You wanted to know what pressure brings the lattice parameter c of Ta3AgW4 (Pm) to 10.3862 Å, give or take 0.0090 Å. I ran PET-OMat-S calculations in UPET 0.3.1 to find out. The set-up only allows runs at 0, 5, 10 and 15 GPa, so I can't check any intermediate values.

I started at 5 GPa, which gave 10.5115 Å.

Because pressure usually shortens the lattice parameters, a value that is too high tells you which side of the range to search. I therefore went to 10 GPa and got 10.4491 Å.

Fitting a straight line to the last two runs points to about 15.0 GPa. The run at 15 GPa, as close to that as the settings allow, gave 10.3921 Å.

That falls within the tolerance, so no further runs were needed.